Out of 13 crystals of space group R-3m, we look for one with an elastic constant C12 of 182.1 GPa, within 0.5 GPa, and compute the elastic constant C12 one candidate at a time with rVV10 in the unnamed code. The table below collects the mean nearest-neighbour distance of each candidate, as earlier calculations give it.

| candidate | mean nearest-neighbour distance (Å) |
|---|---|
| PbSb2Te2S2 | 3.0024 |
| GeSn3I8 | 3.1426 |
| PbBi2Te2S2 | 3.0494 |
| Ge4TeSe3 | 2.6356 |
| As2Te2Se | 2.8666 |
| C | 1.4263 |
| NiCl2 | 2.4202 |
| Sc2TeSe2 | 2.7254 |
| PbAs2Te2S2 | 2.8606 |
| Sc2PbTe4 | 2.9972 |
| Bi2Sb2S3 | 2.8663 |
| Sc2Te2Se | 2.8565 |
| MgGa2Se4 | 2.4599 |

If we look at earlier results for crystals of space group R-3m, a larger mean nearest-neighbour distance mostly comes with a lower elastic constant C12. We choose the next candidate with that in mind.

We try MgGa2Se4 first and find 33.1 GPa. That lands too low. We choose C, which has a smaller mean nearest-neighbour distance of 1.4263 Å, and get 182.0 GPa. So C is our answer, with 182.0 GPa. It takes two runs to get there.